### Crystals of four elements: finding a match for a target effective electron mass

Which of these 12 crystals of four elements has an effective electron mass of 0.390 mₑ, within 0.020 mₑ? We find out by calculating effective electron mass for one candidate after another with PBEsol+U in VASP. The structures themselves were relaxed beforehand with PBE. Earlier calculations give us the minimum direct gap for each candidate, listed here:

```
candidate           minimum direct gap (eV)
Ca2Zn3Te3Se2 (R3m)                     0.62
Zn3Be2Te3Se2 (R3m)                     0.89
BaZr2PbO6 (Amm2)                       3.74
Mg2Zn3Te3Se2 (R3m)                     0.73
BaHf2PbO6 (Amm2)                       3.78
BaSrTi2O6 (P4mm)                       2.86
Zn3Cd4Te6Se (R3m)                      0.42
ZrSnPb2O6 (R3m)                        2.89
LaGa2BiO6 (R32)                        2.38
Zn5CdSeS5 (P3m1)                       1.29
Mg2HfTiO6 (P4/mmm)                     1.02
BaSn2PbO6 (Amm2)                       1.33
```

So to pick the next candidate, we lean on what earlier results show for crystals of four elements: those with a larger minimum direct gap mostly have a larger effective electron mass.

The first candidate is Mg2HfTiO6, which gives 0.266 mₑ.

This is too low. A crystal with a larger minimum direct gap is next. This is BaSn2PbO6, with a minimum direct gap of 1.33 eV. It gives 0.215 mₑ.

So BaSn2PbO6 took us further from the target, even though minimum direct gap said otherwise. Minimum direct gap is only a rough guide, and the search continues. Since the result is below the target, we pick LaGa2BiO6 with its larger minimum direct gap of 2.38 eV. That gives 0.401 mₑ.

So the search stops here: this crystal is the one, found after three runs.